# How the pressure can be chosen to give BaSrPdO3 (Imm2) a set lattice parameter b

We now ask at which pressure the lattice parameter b of BaSrPdO3 (Imm2) reaches 3.93 Å, to within 0.01 Å, and we answer this with calculations using PBEsol in VASP. The only settings at which we can run the calculation are 0, 3, 6 and 12 GPa.

Starting at 0 GPa, we obtain 4.02 Å.

To correct a value that is too high, we use the fact that pressure usually shortens the lattice parameters. It points to 6 GPa as the next setting, for which we find 3.97 Å.

If we draw a straight line through the last two results, it meets the target at roughly 10.8 GPa. We therefore run at 12 GPa, the closest setting available, and obtain 3.93 Å.

Since this is within the tolerance of the target, the search ends at this point.